Pressure and the density of VAl3 (I4/mmm): locating a target value

We want the density of VAl3 (I4/mmm) to be 4.205 g/cm³, within 0.020 g/cm³. The question is which pressure gives this. Calculations with LDA in SIESTA answer it. A calculation is possible at 0, 3, 6 and 12 GPa, but at no other setting.

We start at 0 GPa. The result is 3.902 g/cm³. We have a value that is too low. It is known that pressure raises the density. This points to 6 GPa as the next setting. That run gives 4.065 g/cm³. A linear estimate from the last two runs gives about 11.2 GPa. The nearest available setting is 12 GPa. There we get 4.213 g/cm³. The target of 4.205 g/cm³ is reached within the tolerance. The search ends after three runs.